## Finding the strain along [1-100] under uniaxial stress that gives LaGaO3 (R-3c) a target maximum zone-centre phonon frequency without LO shift

This search asks at which strain along [1-100] under uniaxial stress the maximum zone-centre phonon frequency without LO shift of LaGaO3 (R-3c) reaches 698.83 cm⁻¹, within 1.00 cm⁻¹. r2SCAN calculations in the unnamed plane-wave code answer it. For this question, the data set offers runs at 0, +1.2, +2.4 and +3.6 % and nowhere else.

The first run, at 0 %, gives 718.88 cm⁻¹. A value that is too high at the outermost setting leaves only one direction open. The search therefore tries +2.4 % next and obtains 704.52 cm⁻¹. Drawing a straight line through the last two results, we expect the target at about +3.4 %. The run at +3.6 %, the nearest option, yields 698.17 cm⁻¹. This lies within the tolerance, so the search stops.